Among 10 films with (100) faces, the aim was to find one with an ionisation energy of 5.946 eV, within 0.060 eV. Each candidate was calculated separately with rSCAN in VASP. The crystal structures used here had been relaxed beforehand with PBEsol. The table below lists the band gap of each candidate, taken from earlier calculations.

```json
[
  {"candidate": "Si5Sn(100)", "crystal structure": "I-4m2", "film": "7.9 Å, H-capped", "band gap (eV)": 1.038},
  {"candidate": "HfWO4(100)", "crystal structure": "P2_1", "film": "9.8 Å", "band gap (eV)": 0.443},
  {"candidate": "Al2AsP(100)", "crystal structure": "Pmn2_1", "film": "9.9 Å", "band gap (eV)": 1.171},
  {"candidate": "CaHgF4(100)", "crystal structure": "Cmmm", "film": "10.9 Å", "band gap (eV)": 2.293},
  {"candidate": "Si3Ge(100)", "crystal structure": "Fmm2", "film": "11.7 Å, H-capped", "band gap (eV)": 1.032},
  {"candidate": "ZnCd2Hg2S5(100)", "crystal structure": "Imm2", "film": "4.1 Å", "band gap (eV)": 1.947},
  {"candidate": "ZrO2(100)", "crystal structure": "P4_2/nmc", "film": "9.0 Å", "band gap (eV)": 3.493},
  {"candidate": "HfTiO4(100)", "crystal structure": "C2/m", "film": "15.1 Å", "band gap (eV)": 2.555},
  {"candidate": "Al4GaAs5(100)", "crystal structure": "Imm2", "film": "8.0 Å", "band gap (eV)": 1.430},
  {"candidate": "Al5As2P3(100)", "crystal structure": "Imm2", "film": "7.9 Å", "band gap (eV)": 1.607}
]
```

Earlier results showed a trend for films with (100) faces: those with a larger band gap mostly had a higher ionisation energy. This guided which candidate was tried. The first candidate was CaHgF4(100), with a calculated ionisation energy of 8.268 eV. This was too high, so a crystal with a smaller band gap was chosen next: HfWO4(100), whose band gap was 0.443 eV. It gave 4.803 eV. A straight line through the last two results put the target at a band gap of about 1.053 eV. Of the remaining candidates, Si5Sn(100) came closest, with 1.038 eV, and it gave 4.672 eV. The result for Si5Sn(100) moved away from the target, against the rule of thumb, which showed that the band gap was not all that mattered. The search continued. Since the result was below the target, I moved to a larger band gap and took ZnCd2Hg2S5(100) (1.947 eV). This gave 5.919 eV. This crystal was therefore the one sought, found after four runs.